We want the strain normal to the plane of TiNbN2 (P4/mmm) to be -0.59 %, within 0.07 %. The question is which biaxial strain in the (001) plane gives this. Calculations with vdW-DF-cx in VASP answer it. The allowed settings are -1.6, -0.8, +0.8 and +1.6 %. We cannot run a calculation at any other setting.

We start at +0.8 %. The result is -0.31 %. We have a value that is too high. It is known that a crystal that is stretched in a plane usually gets thinner across it. This points to +1.6 % as the next setting. That run gives -0.55 %. This is within the tolerance, so the search ends.